**Selecting from crystals that contain oxygen by band gap**

Among 11 crystals that contain oxygen, we look for a band gap of 4.392 eV, allowing a tolerance of 0.100 eV. The band gap is computed with PBE in GPAW, one candidate at a time.

The table below lists the formation energy of the candidates, as obtained in earlier calculations.

```
candidate  structure  formation energy (eV/atom)
YTiSO2        P4/mmm                      -2.367
TiGe2SnO6       Amm2                      -1.695
ScMnBi2O6         R3                      -1.820
CaMgZn2O4      P-42m                      -2.012
La2ScAlO6     P4/mmm                      -3.270
LaTaPb2O6       Amm2                      -2.230
NaLaTi2O6     P4/mmm                      -3.015
ZrHfGe2O8       Cmm2                      -2.431
Na2VZnO4       P-6m2                      -1.654
ZrHf3O8          P-1                      -3.413
ZrSiO4         P-4m2                      -2.531
```

Among crystals that contain oxygen, a higher formation energy has mostly gone together with a smaller band gap in earlier results, and the choice of candidates is guided by this.

The first candidate is LaTaPb2O6, with a band gap of 2.629 eV. This is too low, so a crystal with a lower formation energy comes next: NaLaTi2O6, whose formation energy is -3.015 eV/atom. It gives 1.961 eV. Against the expected trend, NaLaTi2O6 moves the result away from the target, which shows that the formation energy is not all that counts. We continue the search. With the result below the target, we continue with ZrHf3O8, whose formation energy is lower at -3.413 eV/atom. It gives 4.417 eV. This crystal is therefore the one that was sought, and the search ends after three runs.